## The volume per atom across crystals of space group I4/mmm that contain titanium: a search for a set value

The task is to find which of 10 crystals of space group I4/mmm that contain titanium has a volume per atom of 17.6 Å³, within 0.5 Å³. The volume per atom is calculated for one candidate at a time with PBE in VASP. The candidates and their known mean atomic mass are listed below.

| candidate | mean atomic mass (u) |
|---|---|
| TiTa3 | 147.7 |
| Ti3H2 | 29.1 |
| TiRu2 | 83.3 |
| TiC3 | 21.0 |
| Ti | 47.9 |
| Ti2Pd | 67.4 |
| TiSn2 | 95.1 |
| TiPdSe4 | 78.4 |
| TiIn4 | 101.4 |
| Ti5Si | 44.6 |

For crystals of space group I4/mmm that contain titanium, earlier results indicate that the volume per atom is mostly larger where the mean atomic mass is higher. This trend is used to select the next candidate. The first calculation, for TiIn4, gives 25.2 Å³. Since the value exceeds the target, the search moves to a lower mean atomic mass and takes Ti (47.9 u). Its result is 17.3 Å³. The value is within the tolerance of the target, so this is the crystal that was looked for, and two runs were needed.